We want the minimum direct gap of PbTiO3 (P4mm) to equal 1.881 eV, within 0.050 eV. The setting we vary is the pressure. Each run is an r2SCAN calculation in GPAW. Only the following settings can be chosen for a run: 0, 4, 8 and 16 GPa.

First we try 0 GPa. We obtain 2.910 eV.

The first run sat at one end of the range of settings, and its result came out too high. That leaves settings on one side only. The next run, at 8 GPa, gives 2.067 eV.

The result got closer to the target. It still has not reached it. We go on to 16 GPa and get 1.881 eV.

We have hit the target within the tolerance. The search is over.